The aim is to find, among 16 single layers, one with an ionisation energy of 4.91 eV, within 0.09 eV. We calculate the ionisation energy for one candidate at a time with r2SCAN in the unnamed code. From earlier calculations, the candidates have the following values of band gap:

| candidate | band gap (eV) |
|---|---|
| MgCdI4 | 2.809 |
| Bi5SbTe2Se7 | 1.049 |
| Sc2SnTe4 | 0.820 |
| PbBi2Te4 | 1.322 |
| HfSe2 | 1.030 |
| La2Se2O | 0.599 |
| ThTe2I2 | 1.772 |
| MgCdCl4 | 4.960 |
| Bi5SbTe9 | 1.096 |
| Zr3TiS8 | 1.055 |
| MgSnP2S6 | 2.137 |
| SiS2 | 3.831 |
| Ga3Te2Se | 1.939 |
| ThTe3 | 1.126 |
| Y2MgH8 | 3.196 |
| MgCdBr4 | 4.102 |

Since earlier results for single layers show a larger band gap mostly going with a higher ionisation energy, the search follows that pattern when choosing candidates. A first calculation for MgCdBr4 gives an ionisation energy of 7.56 eV. That is too high, so next comes a crystal with a smaller band gap: La2Se2O, at 0.599 eV. It gives 4.86 eV. This crystal is the one we were after, and the search ends.